Searching crystals of space group P2/m for a target transverse speed of sound

The aim is to find, among 14 crystals of space group P2/m, one whose transverse speed of sound comes to 2.15 km/s, within 0.10 km/s. I ran PBEsol in VASP for one candidate at a time.

Earlier calculations give the mean nearest-neighbour distance for all candidates. I list them below.

| candidate | mean nearest-neighbour distance (Å) |
|---|---|
| LuScIn2N4 | 2.29 |
| TiAl | 2.71 |
| FeSeS | 2.26 |
| YScAlN3 | 2.18 |
| Sc2InBN4 | 1.76 |
| AlInCu2O4 | 1.88 |
| ScAg2AsS4 | 2.60 |
| PtSnTe4 | 2.76 |
| Na4MgCdCl8 | 2.62 |
| ScAg2BiS4 | 2.66 |
| Sc2AlInN4 | 2.17 |
| Mg4GeSnO8 | 1.98 |
| YScIn2N4 | 2.30 |
| ScAg2SbS4 | 2.65 |

In my earlier results for crystals of space group P2/m, those with a larger mean nearest-neighbour distance mostly have a lower transverse speed of sound. I used this to guide the choice, but only within crystals of space group P2/m.

1. I calculated Sc2AlInN4 first. The result was 4.86 km/s.
2. Too high. I picked PtSnTe4 next, with a larger mean nearest-neighbour distance of 2.76 Å, and obtained 1.59 km/s.
3. Following a straight line through the last two results leads to a mean nearest-neighbour distance of about 2.66 Å. I ran ScAg2BiS4, the nearest remaining candidate at 2.66 Å, and obtained 1.75 km/s.
4. A linear estimate from the last two results points to a mean nearest-neighbour distance of about 2.41 Å. Among those left, YScIn2N4 with 2.30 Å comes closest, and its result was 3.77 km/s.
5. The last two results place the target at a mean nearest-neighbour distance of about 2.59 Å on a straight line. Nearest among the remaining crystals is ScAg2AsS4 (2.60 Å), which gave 2.12 km/s.

With this result within the tolerance, the search is over after five runs, and this is the crystal I was after.